Calculations with PBE in the unnamed code, done one candidate at a time, are used to find which of 11 crystals of two elements has an elastic constant C12 of 68.3 GPa within 6.0 GPa. From earlier calculations, the mean nearest-neighbour distance of every candidate is already known:

\begin{tabular}{lrr}
\hline
candidate & structure & mean nearest-neighbour distance (Å) \\
\hline
LuS & rock salt & 2.692 \\
CaEu & WC type & 3.885 \\
NbC & NiAs type & 2.242 \\
InPb & CsCl type & 3.388 \\
Lu2O3 & R-3 & 2.193 \\
TiAl & P4/mmm & 2.825 \\
TaN & NiAs type & 2.217 \\
NbSi2 & P6\_422 & 2.589 \\
NiAg & P4/mmm & 2.711 \\
TiC & rock salt & 2.166 \\
YP & rock salt & 2.835 \\
\hline
\end{tabular}

For crystals of two elements, earlier results show that the elastic constant C12 is mostly lower where the mean nearest-neighbour distance is larger. This rule guides which candidate comes next.

For TaN, the first candidate, the calculation gives 223.4 GPa. Too high a value calls for a larger mean nearest-neighbour distance. The candidate InPb, with 3.388 Å, is calculated next and gives 38.2 GPa. The value is below the target. A candidate with a smaller mean nearest-neighbour distance, YP at 2.835 Å, gives 28.8 GPa. The rule of thumb fails for YP, whose result moved away from the target. The search continues with this in mind, as mean nearest-neighbour distance is not all that matters. With the result too low, NbSi2 is chosen for its smaller mean nearest-neighbour distance of 2.589 Å. It returns 69.4 GPa. With this result, the crystal sought has been found, and the search stops after four runs.